## Screening crystals that contain chlorine for a target minimum direct gap

Using LDA in Elk, we calculate the minimum direct gap of 12 crystals that contain chlorine one by one until we find a minimum direct gap of 5.06 eV within 0.10 eV. The crystal structures had been relaxed with rev-vdW-DF2 before these calculations. Below is the mean atomic mass of each candidate, known before the search starts.

```
candidate          mean atomic mass (u)
ZnCl2 (R-3m)                       45.4
ScInAsCl (R3m)                     67.5
InAgBrCl (Amm2)                    84.5
MgCl2 (CdI2 type)                  31.7
AgCl (Cmcm)                        71.7
TlCl (Cmcm)                       119.9
InCl (Cmcm)                        75.1
ZnCl2 (CdI2 type)                  45.4
HgCl2 (R-3m)                       90.5
CdSnCl4 (C2/m)                     62.2
CdCl2 (R-3m)                       61.1
MgCl2 (R-3m)                       31.7
```

Earlier results for crystals that contain chlorine show that those with a higher mean atomic mass mostly have a smaller minimum direct gap. We use this to decide which candidate to try next.

The first candidate is ZnCl2 (R-3m), and its minimum direct gap comes out as 3.97 eV. With the value too low, the next choice is MgCl2 (CdI2 type), which has a lower mean atomic mass of 31.7 u and gives 5.10 eV. This crystal matches the target of 5.06 eV, and the search ends after two runs.